**Determination of the biaxial strain in the (0001) plane that sets the volume per atom of Ge3N4 (P31c)**

The aim is to find the biaxial strain in the (0001) plane at which Ge3N4 (P31c) has a volume per atom of 12.303 Å³, within 0.020 Å³. The volume per atom is calculated with PBEsol in VASP. Only the settings -2.4, -1.6, -0.8 and 0 % are accessible to the calculations.

Starting point: −1.6 %, with a result of 12.174 Å³.

0 % is chosen next because the value so far is too low and stretching a crystal usually gives it more volume. It gives 12.440 Å³.

A straight line through the last two runs reaches the target at about −0.82 %. The nearest available setting is −0.8 %, which gives 12.305 Å³.

The result matches 12.303 Å³ within the tolerance. The search ends here.